Using r2SCAN in VASP, we look for the pressure that brings the lattice parameter a of GePb5C4 (P3m1) to 3.805 Å, within 0.002 Å. You may choose only among 0, 1, 2 and 3 GPa, since no other settings can be run.

The first run, at 1 GPa, gives 3.836 Å. We know that pressure usually shortens the lattice parameters. With the current value too high, this points to 2 GPa as the next setting, which gives 3.821 Å.

A straight line through the last two runs reaches the target at about 3.1 GPa. The nearest available setting is 3 GPa, which gives 3.806 Å. That is close enough to 3.805 Å, and no further runs are needed.